# Selecting among crystals of three elements by density

The aim here is to find which of 9 crystals of three elements has a density of 4.8 g/cm³ within 0.1 g/cm³, calculating the density with MACE-MPA-0+D3(BJ) in MACE for one candidate at a time. The candidates are listed below together with their mean atomic mass, known in advance.

```
candidate         mean atomic mass (u)
ZrSnSe4 (P-3m1)                     88
In5Sb2As3 (R3m)                    104
Rb2MnF4 (I4/mmm)                    43
GaIn2P3 (P3m1)                      65
SiSeS (P3m1)                        46
Ga2HgTe4 (I-4)                     121
KBiS2 (R-3m)                        78
ZrTiO4 (Pmc2_1)                     34
HfSn3O8 (Cm)                        55
```

For crystals of three elements, previous results indicate that the density is mostly higher when the mean atomic mass is higher, and the search made use of this.

1. Starting with ZrSnSe4, the calculation yields 5.8 g/cm³.
2. To bring the value down, the search moves to a lower mean atomic mass and takes GaIn2P3 (65 u), which gives 4.5 g/cm³.
3. Drawing a straight line through the last two points gives a mean atomic mass of roughly 70 u for the target, and the nearest remaining candidate, KBiS2 (78 u), yields 4.9 g/cm³.

The value is close enough to 4.8 g/cm³ to identify this crystal as the one sought, after three runs.